# On the pressure required for a given density of V2ZnO6 (C2/m)

For V2ZnO6 (C2/m), the pressure is sought at which the density comes to 4.552 g/cm³, within 0.020 g/cm³. Each run is a calculation with PBEsol in GPAW. The set of settings at which calculations were possible is limited to 0, 2, 4, 6 and 8 GPa.

The search begins at 0 GPa, where the value obtained is 4.448 g/cm³. The value obtained so far is too low. Since pressure raises the density, the next run uses 2 GPa, which gives 4.564 g/cm³. The target is thus reached within the tolerance, and the search ends here.